This memo describes a search among 11 crystals that contain titanium for a crystal whose shear modulus is 164.7 GPa, within 6.0 GPa. Each candidate is calculated in turn with PET-MAD-S 1.6 in UPET.

The table below lists the volume per atom of every candidate, taken from earlier calculations.

| candidate | volume per atom (Å³) |
|---|---|
| Hf2TiC3 (P-3m1) | 11.75 |
| Ti3SiGe2 (P6_3/mmc) | 17.11 |
| ZrTi2WSi8 (Amm2) | 14.59 |
| HfTiSe4 (Imma) | 23.98 |
| Ti2VC3 (I4/mmm) | 9.83 |
| TiVSi2Ge2 (F222) | 14.09 |
| Zr2HfTiSi4 (P2_1) | 16.82 |
| Ti2WSnS8 (C2/m) | 20.49 |
| Ti2AlAg (P3m1) | 16.91 |
| ZrTiSi2 (Pmc2_1) | 16.36 |
| Hf2TiNbN4 (Imma) | 10.92 |

Since earlier results for crystals that contain titanium mostly pair a larger volume per atom with a lower shear modulus, the volume per atom of each candidate serves as a guide to its shear modulus.

First, HfTiSe4 is calculated, giving 28.6 GPa.

This is too low, so the next candidate has a smaller volume per atom: TiVSi2Ge2, whose volume per atom is 14.09 Å³. It gives 109.5 GPa.

Since the value is too low, the next choice is Ti2VC3, with a smaller volume per atom of 9.83 Å³. The result is 171.6 GPa.

A linear estimate from the last two results places the target near a volume per atom of 10.30 Å³. The closest remaining candidate is Hf2TiNbN4 (10.92 Å³), which gives 113.4 GPa.

Summary of the search: no match was found. The volume per atom of the wanted crystal is expected to lie between 9.83 Å³ and 10.92 Å³, based on the values obtained so far and the selection rule. The untried candidates all fall outside this range. The closest computed value is 171.6 GPa, for Ti2VC3.